Target: a band gap of 2.2 eV, within 0.2 eV. Candidates: 10 crystals that contain aluminium. Method: HSE06 in VASP, one candidate per run. The geometries used here were relaxed with LDA in an earlier step. Known mean atomic masses of the candidates:

| candidate | structure | mean atomic mass (u) |
|---|---|---|
| Al3InN4 | Pm-3m | 31 |
| La2ScAlO6 | R-3 | 45 |
| Al2AsP | P-4m2 | 40 |
| AlGa5N6 | P3m1 | 38 |
| Al3Ga5Sb3As2N3 | P3m1 | 62 |
| Al3In3SbP5 | Cm | 59 |
| AlAgTe2 | I-42d | 98 |
| Al3Ga3Sb5As | Cm | 81 |
| GaAl3N4 | P-43m | 26 |
| AlGaSbAs | P3m1 | 73 |

For crystals that contain aluminium, earlier results show mean atomic mass and band gap mostly moving in opposite directions. A higher mean atomic mass therefore points to a smaller band gap.

The first candidate is AlGaSbAs, with a band gap of 1.1 eV. Too low, so the search moves to a lower mean atomic mass and takes Al3In3SbP5 (59 u), which yields 2.1 eV. This crystal fits the target, and no further candidates are needed.